### Finding the biaxial strain in the (0001) plane that gives GaInSb2 (R3m) a target density

At which biaxial strain in the (0001) plane does the density of GaInSb2 (R3m) reach 5.44 g/cm³, within 0.02 g/cm³? We answer this with PBE calculations in VASP 6.6.1. We can only run the calculation at the following settings: -2.4, -1.2, 0, +1.2 and +2.4 %.

The starting run at +2.4 % comes out at 5.16 g/cm³. The value so far is too low. Since stretching a crystal usually lowers its density, the next run uses 0 %, which gives 5.34 g/cm³. Fitting a straight line through the last two results gives about −1.3 %. The next run is at −1.2 %, as close as we can get, and it gives 5.44 g/cm³. That is within the tolerance, and the search ends here.

Here are the runs from this section once more, in the order in which they were done.

<table>
<tr><th>strain (%)</th><th>density (g/cm³)</th></tr>
<tr><td>2.4</td><td>5.16</td></tr>
<tr><td>0</td><td>5.34</td></tr>
<tr><td>−1.2</td><td>5.44</td></tr>
</table>